## Worked example: searching crystals that contain arsenic for a given band gap

Among 10 crystals that contain arsenic, we search for one with a band gap of 0.577 eV within 0.060 eV, calculating each candidate separately with PBEsol in GPAW 26.7.0 with local orbitals. All geometries come from an earlier relaxation with r2SCAN.

Already available for each candidate is its mean atomic mass, as listed here.

```
candidate,structure,mean atomic mass (u)
AlAsS4,I-4,38
PdPt3As8,R-3,108
CaBe2As2,P-3m1,42
ScAs2S4I,P4/mmm,56
Cu3AsSe2S2,Cmm2,61
Be2SiGeAs4,I-4,52
Be2SiGeAsP3,P1,36
Zn2SiGeAs4,Ama2,66
GaAsS4,I-4,45
Ga2InSbAs2,Imm2,88
```

Since earlier results for crystals that contain arsenic show that a higher mean atomic mass mostly comes with a smaller band gap, the mean atomic mass serves as a guide. Starting with AlAsS4, the calculation gives a band gap of 1.569 eV. Too high, then. Next is Zn2SiGeAs4, whose mean atomic mass of 66 u is higher, and it yields 0.000 eV. The last two results, joined by a straight line, point to a mean atomic mass of about 56 u. Nearest among those left is ScAs2S4I (56 u), which yields 0.000 eV. To bring the value up, the next candidate has a lower mean atomic mass: CaBe2As2 (42 u). It returns 0.581 eV. With this crystal the search ends after four runs.